The task is to identify which of 10 crystals that contain titanium has a static permittivity of 56.91, within 2.00. The static permittivity is calculated for one candidate at a time with LDA in VASP. The candidates and their minimum direct gap, as obtained in earlier calculations, are listed in the table below.

```
candidate      structure  minimum direct gap (eV)
TiPtGe      half-Heusler                      1.8
Sr2HfTiO6           P4mm                      2.6
ZrHf2TiO8          P-42m                      3.4
Sr2HfTiO6           I4/m                      2.8
TiO2              P3_221                      3.5
Hf2TiSiO8          I-4m2                      3.8
Sr2TiSnO6           I4/m                      3.2
MgTiO3               R-3                      3.6
TiO2              P3_121                      3.5
BaSrTiSnO6          Pmm2                      3.1
```

Previous results for crystals that contain titanium suggest that a larger minimum direct gap is mostly accompanied by a lower static permittivity. The next candidate is chosen on this basis. The initial candidate is MgTiO3, which gives 17.75. Since the result falls short of the target, the next candidate should have a smaller minimum direct gap. This is Sr2HfTiO6 (P4mm) (2.6 eV), which gives 62.38. The linear estimate based on the last two results corresponds to a minimum direct gap of approximately 2.7 eV. The next candidate is therefore Sr2HfTiO6 (I4/m), with 2.8 eV, which gives 49.78. Outcome: the target of 56.91 was not reached. Taken together with the guiding rule, the results so far place the wanted minimum direct gap between 2.6 eV and 2.8 eV. No candidate not yet tried has a value in that interval, and the search has accordingly been stopped. The closest value obtained was 62.38, for Sr2HfTiO6 (P4mm).